At which share of N replaced by P does the mean nearest-neighbour distance of AlBN2 (Imm2) come to 1.6274 Å, within 0.0200 Å? We answer this with PBE+D3(BJ) calculations in the unnamed plane-wave code. The search is limited to the settings 0, 25, 62.5, 75 and 100 %.

The first run is at 25 %. It gives 1.6707 Å.

The value is too high. With one run, the direction is unclear. We add a run at 0 %, with result 1.6288 Å. This is within the tolerance. The search ends.